## Search for a specified work function among films that contain nickel

Among 12 films that contain nickel, a crystal with a work function of 4.305 eV within 0.030 eV is sought. The work function is obtained for one candidate after another from WC calculations in SIESTA.

Earlier calculations provide the mean nearest-neighbour distance for each candidate. These values are given in the following table.

```
candidate       crystal structure                     film  mean nearest-neighbour distance (Å)
Al2NiAg(11-20)               R-3m                    8.4 Å                                 2.50
NiCu(110)                  P4/mmm                    3.5 Å                                 2.39
VNi2(001)                    Immm                   11.3 Å                                 2.47
ZnNi(110)                  P4/mmm                    9.6 Å                                 2.44
MnFeNi(110)                     –   8 Å, Fe at the surface                                 2.43
NiGe(100)                    Pnma                    7.9 Å                                 2.37
NiPtSi2(010)               Pmn2_1                   10.8 Å                                 2.34
Mg3Ni2O5(001)                   –  10 Å, Ni at the surface                                 2.07
NiSi2P3(100)                 Imm2                    3.5 Å                                 2.24
AlFe2Ni3(110)                   –  10 Å, Al at the surface                                 2.46
CoNi2(0001)                 P-3m1                   18.0 Å                                 2.43
MnFe2Ni3(110)                   –  10 Å, Mn at the surface                                 2.45
```

The selection relies on a trend seen in earlier results for films that contain nickel: those with a larger mean nearest-neighbour distance mostly have a smaller work function.

1. The first candidate is AlFe2Ni3(110), whose work function comes out as 4.473 eV.
2. Since the result exceeds the target, the next candidate should have a larger mean nearest-neighbour distance. This is Al2NiAg(11-20) (2.50 Å), which gives 4.119 eV.
3. A straight line through the last two results puts the target at a mean nearest-neighbour distance of about 2.48 Å. Of the remaining candidates, VNi2(001) comes nearest (2.47 Å), and it gives 4.459 eV.

Outcome: the target of 4.305 eV was not reached. Taken together with the guiding rule, the results so far place the wanted mean nearest-neighbour distance between 2.47 Å and 2.50 Å. No candidate not yet tried has a value in that interval, and the search has accordingly been stopped. The closest value obtained was 4.459 eV, for VNi2(001).